Which of 12 films that contain nitrogen has an electron affinity of 3.5 eV, within 0.1 eV? The electron affinity is calculated with HSE06@PBE in GPAW, one candidate at a time. All calculations start from structures relaxed with PBEsol. From earlier calculations, the band gap is known for every candidate:

```
candidate            crystal structure                     film  band gap (eV)
GaAlN2(110)                     P4/mmm                   12.4 Å           2.04
B4PN3(010)                          Cm                    4.1 Å           2.75
LiSiNO(100)                     Pca2_1                   13.0 Å           5.14
AlGa2N3(11-20)                    P3m1                    6.3 Å           3.17
AlBN2(11-20)                      P3m1                   12.8 Å           3.06
YAl2N3(110)                     Cmc2_1                    5.0 Å           2.68
Ga5In3Bi2N10(11-20)                  –   8 Å, Bi at the surface           2.44
AlIn3N4(10-10)                       –  12 Å, Al at the surface           1.13
ZnSiN2(010)                     Pna2_1                   15.6 Å           4.11
AlBPN(11-20)                       R3m                    4.7 Å           1.39
Si2N2O(010)                          –    8 Å, N at the surface           4.51
AlN(110)                             –  11 Å, Al at the surface           3.86
```

Earlier results for films that contain nitrogen show that those with a larger band gap mostly have a smaller electron affinity, and this guides the choice. For the first candidate, LiSiNO(100), the result is 1.9 eV. AlGa2N3(11-20) follows, as its band gap of 3.17 eV is smaller and the last result was too low. The result is 3.5 eV. With the target of 3.5 eV met within the tolerance, this crystal is the one that was looked for.